At which biaxial strain in the (0001) plane does the volume per atom of Sr3Hf2SnO9 (P-3m1) reach 13.886 Å³, within 0.030 Å³? Calculations with PET-OMAD-S in UPET 0.3.1 answer this. The data set covers -1.6, -0.8, 0, +0.8 and +1.6 % and no other settings.

Run 1 is at 0 %. The result is 13.609 Å³. Because stretching a crystal usually gives it more volume, a value that is too low calls for a move to +1.6 %. The run with +1.6 % gives 13.873 Å³. The result is within the tolerance, so no further run is needed.